Among 8 crystals of space group P-43m, the task is to find a crystal whose band gap is 0.469 eV to within 0.080 eV. The band gap is calculated with AM05, in Elk 10.4.9, candidate by candidate. The crystal structures had been relaxed beforehand with PBEsol.

Listed below is the mean atomic mass of each candidate, known beforehand.

| candidate | mean atomic mass (u) |
|---|---|
| Na5Li3O4 | 17 |
| Si5Ge3 | 45 |
| Cd4SeS3 | 78 |
| Ge3C5 | 35 |
| Ca4Cl5F3 | 33 |
| Cd4Se3S | 90 |
| Be4Te3S | 56 |
| Be4TeS3 | 32 |

Earlier results suggest that, within crystals of space group P-43m, the band gap is mostly smaller where the mean atomic mass is higher. This informs the next choice.

Starting with Ge3C5, the calculated band gap is 1.254 eV. That is too high. The next candidate has a higher mean atomic mass: Si5Ge3 (45 u), which gives 0.436 eV. Close enough to 0.469 eV, so this crystal is the one looked for.